Which of the crystals of space group I-4m2 that contain sulfur had the formation energy we wanted

The search ran over 10 crystals of space group I-4m2 that contain sulfur, looking for a formation energy of -0.7011 eV/atom within 0.0500 eV/atom. Candidates were calculated one after another with MACE-MPA-0 in MACE. From earlier calculations we already had the mean nearest-neighbour distance of each candidate, listed below.

```
candidate   mean nearest-neighbour distance (Å)
ZrSO                                     2.2687
ZrHfS4                                   2.5339
Hg3Te2S                                  2.7650
Mg3SeS2                                  2.5036
ScGeSbS4                                 2.6309
Cd5TeSe2S2                               2.6621
SnAs2Te2S2                               2.7200
Hg5TeS4                                  2.6386
SnBi2Te2S2                               2.9343
Ga2CuPS2                                 2.3363
```

Among crystals of space group I-4m2 that contain sulfur, earlier results showed a larger mean nearest-neighbour distance mostly going with a higher formation energy, and that guided which candidate we picked. We picked SnBi2Te2S2 to start with, and it came out at -0.1509 eV/atom. To bring the value down, the next pick had a smaller mean nearest-neighbour distance. It was Hg3Te2S, whose mean nearest-neighbour distance was 2.7650 Å, and the result was -0.1527 eV/atom. The value was too high. Next came ScGeSbS4, a crystal with a smaller mean nearest-neighbour distance (2.6309 Å), and it gave -0.7340 eV/atom. So this was the crystal we had been looking for.